Calculations with rev-vdW-DF2, run in Quantum ESPRESSO, are used to find the number of layers that gives WSe2 (P6_3/mmc) an electron affinity of 4.044 eV within 0.020 eV. The runs are restricted to the settings 1, 2, 3 and 5 layers. Intermediate values cannot be computed.

Starting at 3 layers, the result is 3.981 eV.

Since the result lies below the target and the direction is not yet known, a second run is made at 2 layers, giving 3.894 eV.

The change moved away from the target. A run on the other side, at 5 layers, gives 4.040 eV.

Since this is within the tolerance, the search is closed, having taken three runs in total.